Target: a volume per atom of 9.71 Å³ (tolerance 0.02 Å³) for TiN (rock salt), to be reached by adjusting the biaxial strain in the (110) plane. Method PBEsol, code VASP 6.6.1. The choice of setting is restricted to 0, +1, +2 and +3 %.

Run 1, at 0 %: 9.30 Å³. Stretching a crystal usually gives it more volume. With the value too low, +2 % is the next setting, and it yields 9.57 Å³. From the last two runs, a linear estimate gives roughly +3.0 %. The closest setting that can be used is +3 %. It yields 9.70 Å³. This matches the target within tolerance. Three runs in total.